In this section I look among 14 selenium-doped crystals for one whose gap between filled and empty levels is 3.68 eV, to within 0.10 eV. Each candidate was calculated in turn with PBEsol, using the unnamed code. The table below gives the distance to the site's neighbours for each candidate, as obtained in earlier calculations.

```
candidate	crystal structure	defect	mean distance to neighbours (Å)
MoBi6O12	R-3	Se-doped, cell of 38 atoms	2.73
Sr2TiO4	I4/mmm	Se-doped, cell of 35 atoms	2.39
CdSnAs2	P-4m2	Se-doped, cell of 32 atoms	2.72
BaLa2PdO5	P4/mbm	Se-doped, cell of 36 atoms	2.29
Mg2SiO4	spinel	Se-doped, cell of 28 atoms	2.13
SiGe	zinc blende	Se-doped, cell of 54 atoms	2.58
In2AsP	Pmn2_1	Se-doped, cell of 32 atoms	2.73
SrSO3	P2_1/m	Se-doped, cell of 30 atoms	1.71
AlIn4As2P3	R3m	Se-doped, cell of 30 atoms	2.72
SbO2	C2/c	Se-doped, cell of 36 atoms	1.90
HgTe	zinc blende	Se-doped, cell of 32 atoms	2.96
WO3	P4/nmm	Se-doped, cell of 32 atoms	1.76
SiO2	C2/c	Se-doped, cell of 24 atoms	1.83
MgCd5S6	P3m1	Se-doped, cell of 36 atoms	2.61
```

My choice is guided by earlier results for selenium-doped crystals, in which those with a larger distance to the site's neighbours mostly show a smaller gap between filled and empty levels. The first candidate is Se-doped Sr2TiO4, with a gap between filled and empty levels of 1.52 eV. Since the value falls short of the target, the next candidate should have a smaller distance to the site's neighbours. I chose Se-doped SrSO3 (1.71 Å) and obtained 4.05 eV. A linear estimate from the last two results places the target near a distance to the site's neighbours of 1.81 Å. The closest remaining candidate is Se-doped SiO2 (1.83 Å), which gives 3.75 eV. That matches the target of 3.68 eV, and the search among the crystals is complete.